Finding a crystal with a target maximum zone-centre phonon frequency without LO shift among crystals of three elements

The aim was to find, among 13 crystals of three elements, a crystal whose maximum zone-centre phonon frequency without LO shift is 780.5 cm⁻¹ to within 20.0 cm⁻¹. Each candidate was calculated separately using MACE-MPA-0+D3(BJ) in MACE. From earlier calculations, the bulk modulus is already available for all candidates:

<table>
<tr><th>candidate</th><th>bulk modulus (GPa)</th></tr>
<tr><td>HfGeO4 (Cmmm)</td><td>202.4</td></tr>
<tr><td>AlIn3Bi4 (P3m1)</td><td>39.1</td></tr>
<tr><td>Al4As3P (Pmm2)</td><td>92.5</td></tr>
<tr><td>Mg5Zn3Se8 (R3m)</td><td>74.0</td></tr>
<tr><td>Zr2Hf3S10 (P-3m1)</td><td>46.1</td></tr>
<tr><td>Zn5Te3Se2 (Cm)</td><td>54.7</td></tr>
<tr><td>AlGaS3 (R32)</td><td>99.8</td></tr>
<tr><td>MgZn5O6 (P31m)</td><td>138.7</td></tr>
<tr><td>MgZn4Te5 (R3m)</td><td>50.0</td></tr>
<tr><td>HfGeO4 (P2_12_12)</td><td>188.7</td></tr>
<tr><td>Al2SbAs (R3m)</td><td>70.0</td></tr>
<tr><td>YAlN2 (P3m1)</td><td>140.7</td></tr>
<tr><td>Ga3Te2Se (Cm)</td><td>25.1</td></tr>
</table>

Earlier results for crystals of three elements show that those with a higher bulk modulus mostly also have a higher maximum zone-centre phonon frequency without LO shift, and this is used to guide the choice of candidates. The calculation for MgZn5O6, the first candidate, gives 525.1 cm⁻¹. That is too low, so the next candidate should have a higher bulk modulus: HfGeO4 (Cmmm), at 202.4 GPa. It gave 781.3 cm⁻¹. The result agrees with 780.5 cm⁻¹, which identifies this crystal as the one sought.